In this example we wanted to know at which biaxial strain in the (11-20) plane the mean nearest-neighbour distance of Li2GeTeO6 (R3) reached 1.9174 Å, within 0.0007 Å. We answered this with PET-OMat-S calculations in UPET. We could only run calculations at -1.5, -1, -0.5 and 0 %, so we limited the search to these settings.

We began with a run at 0 %, which gave 1.9273 Å. At this point the value was too high. We knew that stretching a crystal usually moves its atoms apart, so we chose -1 % as the next setting, on the side that this pointed to. It gave 1.9174 Å. That result fell within the tolerance of the target, and we ended the search after two runs.